# Finding the biaxial strain in the (001) plane at which InAs (zinc blende) reaches a wanted density

We look for the biaxial strain in the (001) plane at which InAs (zinc blende) has a density of 5.364 g/cm³ (to within 0.010 g/cm³), using PET-OMat-S in UPET 0.3.1. Runs can be performed at -2, -1, 0, +1 and +2 %, but not at any intermediate setting.

Our first run is at 0 % and gives 5.309 g/cm³. The value we have is too low, and stretching a crystal usually lowers its density. This places the next run at -2 %, which returns 5.418 g/cm³. By a linear estimate the target lies near -1.0 %. The nearest setting we can use is -1 %, which gives 5.363 g/cm³. This is within the tolerance, so the search ends here after three runs.